The task is to pick, from 12 crystals that contain palladium, a crystal whose volume per atom is 14.87 Å³, within 0.20 Å³. The volume per atom is computed with PET-OMat-S in UPET 0.3.1, one candidate after another.

Each candidate's mean atomic mass is known beforehand and shown below.

```
candidate          mean atomic mass (u)
Ni6Pd2Si7Ge (Pm)                     52
Co2Pd (Immm)                         75
SrZnPdSi2 (I-4m2)                    63
LiAl2AuPd4 (R-3m)                    85
Y2PdPtBi2 (R3m)                     150
Cu5Pd4Sn3 (P3m1)                     92
Ni3Pd5 (Cmm2)                        89
Y2AlGaPd8 (Cmmm)                     94
CuAgPdSn (Pm)                        99
Ag3Pd (Cmmm)                        108
CrFePd2P2 (P-62m)                    64
LaFePdGe2 (F222)                     89
```

To choose the next candidate, it helps that for crystals that contain palladium a higher mean atomic mass has mostly gone with a larger volume per atom in earlier results.

The first candidate, Ag3Pd, gives 17.05 Å³.

Since the result is too high, I moved to a crystal with a lower mean atomic mass, namely Cu5Pd4Sn3 (92 u), which gives 15.45 Å³.

A linear estimate based on the last two results points to a mean atomic mass of around 86 u. I took LiAl2AuPd4, whose mean atomic mass of 85 u is closest, and got 14.74 Å³.

That is within tolerance, so this crystal is the answer to the search.